Hg4TeSeS2 (P-4m2): density as a function of biaxial strain in the (110) plane

Which biaxial strain in the (110) plane gives Hg4TeSeS2 (P-4m2) a density of 7.726 g/cm³? The tolerance is 0.005 g/cm³. Runs with PBEsol in VASP 6.6.1 settle this. Each run must use one of the settings 0, +1.2, +2.4 and +3.6 %.

The first run, at 0 %, gives 7.805 g/cm³. It is known that stretching a crystal usually lowers its density. The value reached so far is too high. The next run therefore uses +1.2 %. Its result is 7.763 g/cm³. Drawing a straight line through the last two results gives about +2.3 %. The closest setting available is +2.4 %. It yields 7.725 g/cm³. The tolerance is met. The search is complete after three runs.